The target is a minimum direct gap of 4.2 eV, within 0.1 eV, among 13 crystals of space group F-43m. The minimum direct gap is obtained for one candidate at a time from HSE06@PBE calculations in GPAW. The calculations were performed on structures relaxed beforehand with PBEsol.

The mean atomic mass of each candidate is already known and is listed below.

| candidate | mean atomic mass (u) |
|---|---|
| MgGa4CdO8 | 38.8 |
| BaNaZrBiO6 | 55.7 |
| CsNaGeCl6 | 49.0 |
| Mg4SiPbO8 | 32.9 |
| CsRbInAgCl6 | 65.4 |
| SnSiO4 | 35.1 |
| AlInAs2 | 72.9 |
| ZnSO4 | 26.9 |
| LiLu4AlSe8 | 97.5 |
| KSrHfBiO6 | 61.0 |
| HfSn5N8 | 63.1 |
| ZnIn4CdO8 | 54.6 |
| CsRbPtCl6 | 69.6 |

For crystals of space group F-43m, earlier results indicate that the minimum direct gap is mostly smaller where the mean atomic mass is higher. The choice of the next candidate follows this.

The first crystal calculated is HfSn5N8, with the result 1.9 eV. As the value falls short of the target, the next candidate is chosen with a lower mean atomic mass. This is Mg4SiPbO8 (32.9 u), which yields 3.4 eV. With the value too low, ZnSO4 is chosen next for its lower mean atomic mass of 26.9 u. Its result is 6.5 eV. After three runs, no crystal satisfying the criterion has been found. The results obtained and the rule that directed the search indicate a mean atomic mass in the range from 26.9 u to 32.9 u for the wanted crystal. No candidate that has not yet been tried lies in this range. The nearest value recorded is 3.4 eV, for Mg4SiPbO8.